The question is which of the 11 sheets that contain niobium reaches a work function of 5.112 eV within 0.040 eV. Each candidate gets its own calculation with PBEsol in VASP 6.6.1. Earlier calculations give the mean nearest-neighbour distance for each candidate. They are listed below.

```
candidate  mean nearest-neighbour distance (Å)
Nb2PdTe6                                2.7043
HfNbSe4                                 2.6076
Nb2CrS6                                 2.3713
NbTeS                                   2.5639
NbWS4                                   2.4108
NbSn3S8                                 2.5148
NbMoO4                                  2.0288
NbWSe4                                  2.5378
Nb2PbS6                                 2.5072
NbW2Se3S3                               2.4492
NbSO                                    2.2053
```

Among sheets that contain niobium, those with a larger mean nearest-neighbour distance mostly have a smaller work function. Earlier results show this. The search uses it.

The first candidate is NbWS4. Its work function comes out at 5.925 eV.

The result is above the target, so a crystal with a larger mean nearest-neighbour distance comes next. This is HfNbSe4, with 2.6076 Å. Its result is 5.006 eV.

A linear estimate from the last two results gives a mean nearest-neighbour distance of about 2.5849 Å. The nearest remaining candidate is NbTeS, with 2.5639 Å. Its result is 5.085 eV.

This is the crystal that was sought. The search ends.